### Finding the right biaxial strain in the (001) plane for a chosen volume per atom in K2SiF6 (Fm-3m)

At which biaxial strain in the (001) plane does the volume per atom of K2SiF6 (Fm-3m) reach 14.805 Å³, within 0.020 Å³? Calculations with PBEsol in VASP 6.6.1 can answer this. Runs were possible at a fixed set of settings only. These were 0, +0.75, +1.5 and +2.25 %.

The first run is at 0 %. It gives 14.566 Å³.

It is known that stretching a crystal usually gives it more volume. With the value too low, the search turns to +1.5 %. The result there is 14.795 Å³. The value is within the tolerance. No further runs are needed.